I now ask what pressure brings the minimum optical phonon frequency of Mg2GeSnO6 (R3) to 163.52 cm⁻¹, allowing a tolerance of 0.40 cm⁻¹. To find out, I carried out a series of SevenNet-0 calculations in SevenNet 0.13.0. The available data are limited to the settings 0, 2, 4 and 8 GPa.

I started the search at 0 GPa, where the value comes out as 158.37 cm⁻¹. I began at one end of the range of settings, and the result there was too low. All remaining candidates lie on the opposite side, so the second run uses 4 GPa. It gives 163.32 cm⁻¹. This lies within the tolerance of the target, so I end the search here, after two runs.